The aim is to find the share of P replaced by As that gives SiP2O7 (P2_1/c) a formation energy of -1.86 eV/atom, to within 0.04 eV/atom. Runs with PBEsol in GPAW 26.7.0 settle the question. Runs are available only at the following settings: 0, 25, 50, 75 and 100 %.

A first run at 100 % yields -1.50 eV/atom. Since the first value, taken at one end of the available settings, was too high, the remaining candidates all lie on a single side. Next comes 50 %, and it gives -1.88 eV/atom.

That falls within the tolerance, which completes the search in two runs. An interpolation between the runs puts the point of exactly -1.86 eV/atom at about 52.6 %.